The biaxial strain in the (111) plane at which the mean nearest-neighbour distance of NaBr (rock salt) equals 2.9949 Å within 0.0020 Å is sought. Calculations are carried out with r2SCAN in GPAW. Only the settings 0, +1, +2 and +3 % are available for runs.

A first calculation at +3 % yields 3.0118 Å. The value obtained so far is too high. Since stretching a crystal usually moves its atoms apart, the next run is made with +2 %, which gives 2.9996 Å. The direction of the last step was correct, but its size was too small. A further step to +1 % gives 2.9877 Å. The target of 2.9949 Å is bracketed by the results for +1 % and +2 %, two adjacent settings, and no further setting can be tried. Since neither result is within the tolerance, the search is ended without a match. The closest result, 2.9996 Å, belongs to +2 %. Interpolating linearly gives about +1.6 % for the target.